Which biaxial strain in the (100) plane gives TiAl (P4/mmm) the strain normal to the plane we want?

We want to know at which biaxial strain in the (100) plane the strain normal to the plane of TiAl (P4/mmm) comes to 2.2 %, allowing 0.2 % either way. PBE calculations in GPAW 26.7.0 will tell us. The available runs cover -2.4, -1.2, +1.2 and +2.4 %, and no other settings.

We start at +1.2 % and get -0.8 %. So far the value is too low. Since a crystal that is stretched in a plane usually gets thinner across it, the next run uses -1.2 %, which gives 1.0 %. From a straight line through the last two points, the target should lie near -2.8 %. The closest setting we can use is -2.4 %, and there the result is 2.1 %. We are within the tolerance now, so the search stops here after three runs.